**Screening films that contain oxygen by electron affinity**

This part looks for a crystal among 8 films that contain oxygen whose electron affinity is 1.6 eV, with a tolerance of 0.1 eV. Candidates are calculated one after the other with PBEsol, using the unnamed plane-wave code. The following table shows the band gap of the candidates, which is known from earlier calculations.

```
candidate	crystal structure	film	band gap (eV)
Al2O3(11-20)	R-3	7.2 Å	3.595
TiO2(11-20)	P6_222	9.5 Å	3.032
NiWO4(110)	P2/c	10.6 Å	0.292
LaOF(0001)	R-3m	13.4 Å	4.012
ZrGe2O6(11-20)	P-31m	9.8 Å	3.538
CdHClO(11-20)	P6_3mc	3.7 Å	3.498
NbGaO4(010)	P2/c	11.1 Å	2.682
Zn2GaNO2(100)	Cmc2_1	4.8 Å	1.703
```

For films that contain oxygen, previous calculations suggest that a larger band gap usually goes together with a smaller value of the electron affinity. The search made use of this trend.

Starting with NbGaO4(010), the electron affinity comes out as 4.7 eV. The result lies above the target, so LaOF(0001) is tried next, as its band gap is larger (4.012 eV). It gives 1.6 eV. This result is close enough to the target of 1.6 eV, so the search ends with this crystal after two runs.